The lattice parameter a of GaInAs2 (P-4m2) depends on the pressure. Target: 4.146 Å, tolerance 0.006 Å. Each run is a PBEsol calculation in VASP. Results can be obtained only for 0, 1.5, 3, 4.5 and 6 GPa.

First run, at 3 GPa: 4.085 Å. The last result was too low. The next step follows because pressure usually shortens the lattice parameters. It is 0 GPa, which gives 4.148 Å. The result is close enough to 4.146 Å. The search ends here, after two runs. An exact 4.146 Å would fall near 0.10 GPa, interpolated between runs.